Search for the strain along [1-100] under uniaxial stress that yields a target volume per atom in GeSeS (P3m1)

This search addresses the strain along [1-100] under uniaxial stress at which GeSeS (P3m1) attains a volume per atom of 20.861 Å³ (tolerance 0.005 Å³), using the unnamed plane-wave code at the PBE+D3(BJ) level. Only the settings -0.5, 0, +0.5 and +1 % were accessible to the calculations.

The search is started at 0 %, where 20.820 Å³ is obtained. +1 % was tried next, because the value so far was too low and stretching a crystal usually gives it more volume. It gave 20.907 Å³. A linear estimate from the last two runs places the target near +0.47 %, so the closest available setting, +0.5 %, is used next and yields 20.863 Å³. The tolerance is therefore satisfied, and the search was completed after three runs.